Dependence of the mean nearest-neighbour distance of ScNbVMo (Pm) on strain along [100] under uniaxial stress

At what strain along [100] under uniaxial stress does the mean nearest-neighbour distance of ScNbVMo (Pm) equal 2.6902 Å to within 0.0010 Å? This is determined by PBE calculations in GPAW 26.7.0. Only the settings 0, +0.75, +1.5 and +2.25 % can be computed.

At 0 % the calculation yields 2.7133 Å. With +0.75 %, the next run gives 2.7069 Å. This setting was chosen because the first run, made at the outermost available setting, gave a value above the target, which leaves settings on one side only. A straight line through the last two runs reaches the target at about +2.71 %. The nearest available setting is +2.25 %, which gives 2.6900 Å. The deviation from 2.6902 Å is within the tolerance. The search is complete after three runs.